### Selection of a crystal with a given Young's modulus from crystals of space group I4/mmm that contain tungsten

Sought is a crystal among 11 crystals of space group I4/mmm that contain tungsten whose Young's modulus is 151.7 GPa (within 10.0 GPa). Candidates are calculated one after the other with PET-OMAD-S, using UPET 0.3.1.

Values of volume per atom, known for each candidate from previous calculations, are summarised in the following table.

| candidate | volume per atom (Å³) |
|---|---|
| W4Mo3 | 15.5 |
| WSi2 | 13.4 |
| Ta3W2C5 | 10.7 |
| W2Ge3 | 15.0 |
| W2S5O | 22.6 |
| W3As4 | 15.7 |
| WMo2 | 15.5 |
| WGe2 | 14.9 |
| TiW2 | 15.7 |
| NbW2 | 16.3 |
| W3Si4 | 13.7 |

The candidates were chosen with the help of a trend seen in earlier results for crystals of space group I4/mmm that contain tungsten: where the volume per atom is larger, the Young's modulus is mostly lower. A first calculation for WMo2 yields 274.3 GPa. With the result above the target, NbW2 is calculated next, as its volume per atom of 16.3 Å³ is larger. This yields 242.2 GPa. Since the value is too high, a larger volume per atom is looked for. W2S5O (22.6 Å³) is chosen and gives 112.0 GPa. Search outcome: no match. According to the guiding rule and the values computed so far, the wanted crystal should have a volume per atom in the range 16.3 Å³ to 22.6 Å³. No candidate left untested falls within this range. The closest value, 112.0 GPa, was given by W2S5O.